Biaxial strain in the (001) plane as a control on the mean nearest-neighbour distance of Si3GeO8 (Immm)

The aim is to find the biaxial strain in the (001) plane at which Si3GeO8 (Immm) attains a mean nearest-neighbour distance of 1.7534 Å, to within 0.0020 Å. Calculations with PET-MAD-S 1.6 in UPET provide the answer. Runs are available at -1.5, -0.75, 0, +0.75 and +1.5 % and at no other settings.

The first run, at 0 %, gives 1.7721 Å.

The search now has a value that is too high. Because stretching a crystal usually moves its atoms apart, it turns to −1.5 %, and this run produces 1.7544 Å.

This is within the tolerance of the target value, so the search ends.